The task is to pick from 10 crystals of four elements the one whose minimum direct gap comes within 0.1 eV of 1.3 eV. Calculations with PBE in SIESTA are run for one candidate at a time. For each candidate, the formation energy has been calculated before, and we gather these values in the table below.

| candidate | formation energy (eV/atom) |
|---|---|
| MgZn5Hg2Te8 (P3m1) | -0.3792 |
| AlGa3As2P2 (Cm) | -0.4203 |
| LaYGa2O6 (P4/mmm) | -2.5569 |
| MgZn2CdTe4 (Pm) | -0.4892 |
| KTaBi2O6 (P4mm) | -1.8334 |
| Sc2ZrGeO7 (Cmc2_1) | -2.8164 |
| LuYV2O8 (I-4m2) | -3.0638 |
| KScZr2O6 (P4/mmm) | -3.0256 |
| AlGaIn2P4 (P3m1) | -0.3445 |
| Hg3PClO4 (P2_13) | -1.2998 |

For crystals of four elements, earlier results indicate that formation energy and minimum direct gap mostly run against each other. A higher formation energy tends to mean a smaller value of minimum direct gap, and we let this steer the search.

First we calculate KScZr2O6 and obtain a minimum direct gap of 2.0 eV. This is too high, so we turn to a crystal with a higher formation energy: LaYGa2O6, whose formation energy is -2.5569 eV/atom. It gives 3.5 eV. With LaYGa2O6 the value moved the wrong way, which shows that the formation energy is not the only thing that matters. We carry on. Since the result is too high, we choose AlGaIn2P4, whose formation energy of -0.3445 eV/atom is higher. The calculation gives 0.7 eV. We are below the target and therefore move to a lower formation energy. For Hg3PClO4, at -1.2998 eV/atom, we find 2.9 eV. The straight line through the two latest results meets the target at a formation energy of about -0.6050 eV/atom. Among the remaining crystals MgZn2CdTe4, with -0.4892 eV/atom, is closest, and its result is 1.3 eV. This is the crystal we were looking for, and it took five runs to find it.